# Screening crystals that contain lanthanum for a target c-axis product of resistivity and mean free path

The question is which of 9 crystals that contain lanthanum has a c-axis product of resistivity and mean free path of 15.1 ×10⁻¹⁶ Ω m², within 0.8 ×10⁻¹⁶ Ω m². I calculate the c-axis product of resistivity and mean free path with r2SCAN in VASP 6.6.1, one candidate at a time.

Here is the Fermi velocity for each candidate, as known from earlier calculations.

```
candidate	mean Fermi velocity (×10⁵ m/s)
LaN2 (I4/mmm)	4.72
LaCu2 (P6/mmm)	5.62
LaRu2 (P6/mmm)	3.49
La2CuAg (P4/mmm)	4.24
LaGa2 (P6/mmm)	5.22
La2CuAu (P4/mmm)	4.63
LaO2 (I4/mmm)	5.39
LaC2 (I4/mmm)	7.55
LaPd2 (P6/mmm)	4.58
```

Earlier results for crystals that contain lanthanum show that those with a higher Fermi velocity mostly have a smaller c-axis product of resistivity and mean free path, and I use that to guide the choice.

The first candidate is LaO2, with a c-axis product of resistivity and mean free path of 4.1 ×10⁻¹⁶ Ω m². That is too low, so I take a crystal with a lower Fermi velocity next: La2CuAg, whose Fermi velocity is 4.24 ×10⁵ m/s. It gives 14.8 ×10⁻¹⁶ Ω m². This lies within the tolerance, so the search ends with this crystal after two runs.